## Searching among crystals with the wurtzite structure for a set value of transverse speed of sound

The goal is to find, among 9 crystals with the wurtzite structure, a crystal with a transverse speed of sound of 4.05 km/s. A deviation of 0.10 km/s is accepted. The transverse speed of sound of each candidate is computed separately with PET-OMAD-S+D3(BJ) in UPET.

The following table gives the mean atomic mass of all candidates. These values were available before the search.

| candidate | mean atomic mass (u) |
|---|---|
| AlSb | 74.37 |
| AlP | 28.98 |
| InAs | 94.87 |
| CdS | 72.23 |
| LiBr | 43.42 |
| CdTe | 120.00 |
| InN | 64.41 |
| AlN | 20.49 |
| CdSe | 95.69 |

Earlier results indicate a rule for crystals with the wurtzite structure. Those with a higher mean atomic mass mostly show a lower transverse speed of sound. The search relies on this rule.

1. Candidate one is InN. Its calculated transverse speed of sound is 2.63 km/s.
2. This is too low. A crystal with a lower mean atomic mass is next: LiBr, with 43.42 u. It gives 1.25 km/s.
3. The result for LiBr runs against the rule. Clearly mean atomic mass is not the only factor. Being too low, the value points to a lower mean atomic mass. Accordingly, AlN (20.49 u) is calculated next, giving 5.99 km/s.
4. The target is estimated at a mean atomic mass of about 29.87 u by a straight line through the last two points, and AlP, with 28.98 u, is the closest remaining choice. It gives 4.09 km/s.

This crystal fulfils the target of 4.05 km/s. The search is complete.